## Adjusting the biaxial strain in the (100) plane to reach a set density in KAsO2 (Pbcm)

At which biaxial strain in the (100) plane does the density of KAsO2 (Pbcm) come to 3.378 g/cm³, within 0.010 g/cm³? This was determined from PBEsol calculations performed in VASP. Runs are available at -2, -1, 0, +1 and +2 % and at no other settings.

The first run was performed at −1 % and gave 3.438 g/cm³. The current result was too high, and given that stretching a crystal usually lowers its density, the appropriate next setting was +1 %. This run returned 3.331 g/cm³. A straight line through the last two points reaches the target at about +0.1 %. The nearest available setting is 0 %, which gave 3.384 g/cm³. The result is within the tolerance, and no further runs were needed. In total the search took three runs.

The table below lists all runs described above in the order in which they were carried out.

\begin{tabular}{lr}
\hline
strain (\%) & density (g/cm³) \\
\hline
-1 & 3.438 \\
1 & 3.331 \\
0 & 3.384 \\
\hline
\end{tabular}